Using UPET with PET-OMat-S, we search for the strain along [1-100] under uniaxial stress at which VB2 (P6/mmm) has a transverse strain of 0.29 %, to within 0.03 %. Runs can be done at -1.6, -0.8, +0.8 and +1.6 %, but not at any setting in between or beyond.

We start at +0.8 % and get −0.15 %.

The value we have is too low, and we know that a crystal that is stretched in one direction usually shrinks across it. That points us to −0.8 %. This run gives 0.14 %.

A straight line through the last two runs reaches the target at about −1.63 %. The nearest available setting is −1.6 %, which gives 0.28 %.

This lies within the tolerance, and we stop here after three runs.